Screening crystals that contain sulfur by maximum zone-centre phonon frequency without LO shift

This search goes through 10 crystals that contain sulfur to find one with a maximum zone-centre phonon frequency without LO shift of 245.79 cm⁻¹, within 6.00 cm⁻¹. Candidates are calculated one by one with r2SCAN, using the unnamed plane-wave code. From earlier calculations, the volume per atom of every candidate is already known:

| candidate | structure | volume per atom (Å³) |
|---|---|---|
| MgHg4S5 | I-4m2 | 25.3 |
| VS2 | rutile | 17.3 |
| Ca2SeS | P-6m2 | 30.0 |
| Hg4Se3S | P3m1 | 28.7 |
| CuAsS2 | Pnma | 19.5 |
| Cd2HgSeS2 | Cm | 26.7 |
| CaLa2S4 | I-42d | 23.6 |
| Hg5TeSeS3 | R3m | 28.5 |
| AgGaS2 | R-3m | 20.4 |
| ZnCu2PbS4 | I-42m | 20.6 |

To decide which candidate to try, we use what is known about crystals that contain sulfur. Earlier results show that those with a larger volume per atom mostly have a lower maximum zone-centre phonon frequency without LO shift.

The first candidate is AgGaS2. Its maximum zone-centre phonon frequency without LO shift comes out as 402.17 cm⁻¹. To lower the result, we choose a larger volume per atom. The candidate Ca2SeS (30.0 Å³) gives 230.96 cm⁻¹. From the last two results, a straight line points to a volume per atom near 29.2 Å³. Hg4Se3S is nearest among those left, with 28.7 Å³, and gives 244.15 cm⁻¹. This matches the target of 245.79 cm⁻¹ within the tolerance, so this crystal is the one we are looking for.